I searched for the biaxial strain in the (10-10) plane at which the maximum atomic spin moment of CrSb (NiAs type) comes to 3.050 μB, with a tolerance of 0.008 μB, running WC in SIESTA. I took the crystal structures from an earlier relaxation with PBEsol and did not relax them again. Runs are only possible at 0, +1.2, +2.4 and +3.6 %, so I'll stick to those.

First I tried +1.2 %. That gives 3.000 μB. This is below the target, but one run isn't enough to know where to go, so the second run was at +2.4 %, giving 3.054 μB. That is within the tolerance, so I stopped there.